ZnPt3O6 (Cmmm) and share of O replaced by S: a step-by-step search for a wanted density

In this example we want to find the share of O replaced by S at which the density of ZnPt3O6 (Cmmm) comes to 10.712 g/cm³, within 0.200 g/cm³. We answer this with calculations using PBE in the unnamed plane-wave code. Only 0, 16.7, 66.7, 83.3 and 100 % are available as settings for the runs, and any answer must be chosen from among them.

The first run is made at 66.7 % and gives a value of 8.353 g/cm³.

The value falls short of the target, but we need a second point to see the trend. At 83.3 % we obtain 7.537 g/cm³.

A straight line through the last two runs reaches the target at about 19 %. The nearest setting available is 16.7 %, and it gives 9.973 g/cm³.

That step helped, though not enough. Going further, to 0 %, we get 10.716 g/cm³.

The result lies within the tolerance, which means the search is finished. Reaching 10.712 g/cm³ took four runs.

By interpolating between our results, we find that exactly 10.712 g/cm³ corresponds to about 0.1 %.

It helps to see the runs side by side, so the table that follows collects them in the order we ran them.

| share replaced (%) | density (g/cm³) |
|---|---|
| 66.7 | 8.353 |
| 83.3 | 7.537 |
| 16.7 | 9.973 |
| 0 | 10.716 |